Our task is to find, among 11 crystals of space group Cm, a crystal whose effective hole mass is 0.398 mₑ, within 0.020 mₑ. We use GLLB-SC in GPAW 26.7.0 and calculate one candidate after another. A different method, PBEsol, was used earlier to relax the crystal structures.

Here is the band gap for each candidate, as found in earlier calculations:

| candidate | band gap (eV) |
|---|---|
| Ga5InN6 | 2.365 |
| Cd5HgTe5S | 0.975 |
| Zn2Cd2SeS3 | 2.297 |
| B2PN | 1.435 |
| Si5SnC6 | 1.876 |
| Si5GeC6 | 2.476 |
| Ga4SbAsP2 | 0.469 |
| Zn5HgTe5S | 1.111 |
| Cd6SeS5 | 2.184 |
| GaAlN2 | 4.656 |
| Si5PbC6 | 1.517 |

We can use a trend seen in earlier results for crystals of space group Cm. Those with a larger band gap mostly have a larger effective hole mass, which tells us where to look. We begin with GaAlN2, and the result is 0.660 mₑ. We are above the target, which points to a smaller band gap. The next candidate is Si5GeC6, with a band gap of 2.476 eV, and it gives 0.554 mₑ. Too high. So we look for a smaller band gap and choose Si5PbC6, at 1.517 eV. Its result is 0.546 mₑ. That is too high, so next we try a crystal with a smaller band gap: Cd5HgTe5S, whose band gap is 0.975 eV. It gives 0.199 mₑ. A linear estimate based on the last two results points to a band gap of about 1.286 eV. We pick B2PN, whose band gap of 1.435 eV is nearest among the remaining crystals, and get 0.412 mₑ. So this is the crystal we were looking for, and the search stops here after five runs.